The target is a Debye temperature of 422.1 K, within 5.0 K, among 10 crystals that contain nickel. The Debye temperature is obtained for one candidate at a time from MACE-MPA-0 calculations in MACE.

The following table gives the mean atomic mass of every candidate, which is known in advance.

```
candidate           mean atomic mass (u)
Ni2SiGe (P2_1)                      54.5
Ni2Pt2SiGe3 (Pm)                    94.2
Ni6Sn2B (P-62m)                     66.7
Al2Ni12BiSb (Fmm2)                  68.1
Ni7Cu (Fm-3m)                       59.3
HfFeNi (P-4m2)                      97.7
InNi2 (C2/m)                        77.4
Fe7CoNi5Pd (P4mm)                   60.7
CoNiPt2 (Pmm2)                     126.9
AlNiCuRu (P4mm)                     62.6
```

Among crystals that contain nickel, a higher mean atomic mass has mostly gone with a lower Debye temperature in earlier results, and the search makes use of this.

A first calculation for Ni2Pt2SiGe3 yields 299.8 K.

This is too low, so a crystal with a lower mean atomic mass is taken next: Ni7Cu, whose mean atomic mass is 59.3 u. It gives 472.4 K.

A straight line through the last two results puts the target at a mean atomic mass of about 69.5 u. Al2Ni12BiSb comes nearest among those left, at 68.1 u. It gives 358.4 K.

A straight line through the last two results puts the target at a mean atomic mass of about 63.2 u. Of the remaining candidates, AlNiCuRu comes nearest (62.6 u), and it gives 402.8 K.

A straight line through the last two results puts the target at a mean atomic mass of about 60.2 u. Of those left, Fe7CoNi5Pd comes nearest (60.7 u), and it gives 425.5 K.

This identifies the crystal sought, after five runs.